This memo records a search for the biaxial strain in the (001) plane at which BaSrZr2O6 (P4/mmm) reaches an in-plane stress of 6.25 GPa, give or take 0.80 GPa. All runs use PBEsol in VASP. My runs are limited to -2, -1, +1 and +2 %.

Starting point: -1 %, with a result of -3.96 GPa. The value so far is too low. Since more stretching needs more tensile stress, I moved to +1 %, which gave 3.54 GPa. A straight line through the last two runs reaches the target at about +1.7 %. The nearest available setting is +2 %, which gives 6.72 GPa. That meets the target within tolerance. I ended the search after three runs.

I list the runs here in the sequence in which I carried them out.

```
strain (%)  in-plane stress (GPa)
-1                          -3.96
1                            3.54
2                            6.72
```